For Zn3GaInO6 (R3m), we need the strain along [0001] under uniaxial stress at which its volume per atom comes to 12.43 Å³ within 0.01 Å³. We find it with MACE-MPA-0 runs in MACE 0.3.16. The available settings are 0, +1, +2 and +3 %, and runs are limited to these.

A first run at 0 % returns 12.33 Å³.

It is known that stretching a crystal usually gives it more volume. As the current value is too low, the search moves to +2 % and obtains 12.43 Å³. That is close enough to the target of 12.43 Å³, and the search stops here.